The share of Zr replaced by Ta at which ZrC (rock salt) reaches a target lattice parameter a

The aim is to find the share of Zr replaced by Ta that brings the lattice parameter a of ZrC (rock salt) to 4.660 Å within 0.010 Å. We calculate this with PBEsol in GPAW. We compute this quantity only at 0, 25, 50, 75 and 100 %.

The search begins at 50 %, which yields 4.543 Å. Being too low, this result needs a second run to indicate the direction. At 75 %, we obtain 4.492 Å.

The value departs further from the target, so the next run lies on the opposite side, at 25 %. It yields 4.600 Å. Moving further, to 0 %, gives 4.663 Å, as the previous step went the right way but stopped short of the target. This result lies within the tolerance, and the search ends.